A crystal with a set maximum zone-centre phonon frequency without LO shift among crystals that contain gallium

Candidates: 10 crystals that contain gallium. Wanted: a maximum zone-centre phonon frequency without LO shift of 696.90 cm⁻¹, tolerance 20.00 cm⁻¹. The maximum zone-centre phonon frequency without LO shift is computed candidate by candidate with PET-OMAD-S in UPET. The mean atomic mass is already known for every candidate:

| candidate | structure | mean atomic mass (u) |
|---|---|---|
| Ga5In2As7 | R3m | 78.8 |
| GaP | P4_2/mnm | 50.3 |
| Ga3InP4 | I-42m | 56.0 |
| Al2GaAs2N | I-4m2 | 47.9 |
| Ga3In5Sb5P3 | Pm | 92.8 |
| GaAgC | half-Heusler | 63.2 |
| Al2GaPN2 | Cm | 30.4 |
| GaAlAs2 | P3m1 | 61.6 |
| GaB3P4 | P-43m | 28.3 |
| AlGa2In2P5 | R3m | 55.1 |

For crystals that contain gallium, earlier results link mean atomic mass and maximum zone-centre phonon frequency without LO shift. A higher mean atomic mass mostly means a lower maximum zone-centre phonon frequency without LO shift. The next candidate is chosen on that basis.

The search starts with Al2GaPN2, which gives 668.27 cm⁻¹.

The result is below the target. GaB3P4 has a lower mean atomic mass (28.3 u) and is tried next. It gives 700.97 cm⁻¹.

The target was 696.90 cm⁻¹. This crystal meets it. No further candidates are needed.